Here the question is at which share of Nb replaced by Ba the density of states near the Fermi level of Nb (bcc) comes to 1.05 states/eV per atom (within 0.01 states/eV per atom). Calculations with HSE06 in the unnamed plane-wave code provide the answer. Runs are available at 0, 3.12, 6.25 and 12.5 % and at no other settings.

Our first calculation was done at 3.12 %. It yields 1.09 states/eV per atom.

This is too high. We needed a second point to see which direction helps and chose 6.25 %, which gives 1.05 states/eV per atom. This is close enough to 1.05 states/eV per atom to satisfy the tolerance, and the search stops at this point.